The question is which of 14 crystals of four elements has a mean nearest-neighbour distance of 2.1297 Å, within 0.0200 Å. The mean nearest-neighbour distance is calculated with PBEsol in Quantum ESPRESSO, one candidate at a time.

The mean atomic masses of all candidates are known in advance. They are shown below.

```json
[
  {"candidate": "YScGa2N4", "structure": "I-4", "mean atomic mass (u)": 41.2},
  {"candidate": "Ba2CoWO6", "structure": "Fm-3m", "mean atomic mass (u)": 61.3},
  {"candidate": "YAlIn2O6", "structure": "R3", "mean atomic mass (u)": 44.2},
  {"candidate": "Hf2TiWC4", "structure": "C2/m", "mean atomic mass (u)": 79.6},
  {"candidate": "ZnHg2PbSe4", "structure": "R3m", "mean atomic mass (u)": 123.7},
  {"candidate": "NiIrSiGe", "structure": "Pm", "mean atomic mass (u)": 87.9},
  {"candidate": "Si2GeSnO8", "structure": "P3", "mean atomic mass (u)": 31.3},
  {"candidate": "La2CoGeO6", "structure": "P4/mmm", "mean atomic mass (u)": 50.5},
  {"candidate": "FeCo3Ni3Pd", "structure": "P4mm", "mean atomic mass (u)": 64.4},
  {"candidate": "Na2Mg2TeC", "structure": "Pmm2", "mean atomic mass (u)": 39.0},
  {"candidate": "Sr6BiSbN2", "structure": "Fm-3m", "mean atomic mass (u)": 88.4},
  {"candidate": "Ba2HfTiO6", "structure": "P4mm", "mean atomic mass (u)": 59.7},
  {"candidate": "Sr2ZrHfO6", "structure": "Pmna", "mean atomic mass (u)": 54.1},
  {"candidate": "Nb2CoCuSn2", "structure": "P3m1", "mean atomic mass (u)": 91.0}
]
```

Earlier results for crystals of four elements show a trend. Those with a higher mean atomic mass mostly have a larger mean nearest-neighbour distance. This trend guides the choice of candidates. The first crystal tried is Nb2CoCuSn2, with a mean nearest-neighbour distance of 2.6060 Å. The last result is too high. A lower mean atomic mass should help, so La2CoGeO6 (50.5 u) is calculated. It gives 2.0275 Å. The last two results, joined by a straight line, suggest a mean atomic mass of about 57.7 u. Ba2HfTiO6 is nearest among those left, at 59.7 u. It gives 2.1345 Å. The search is complete after three runs. This crystal meets the target.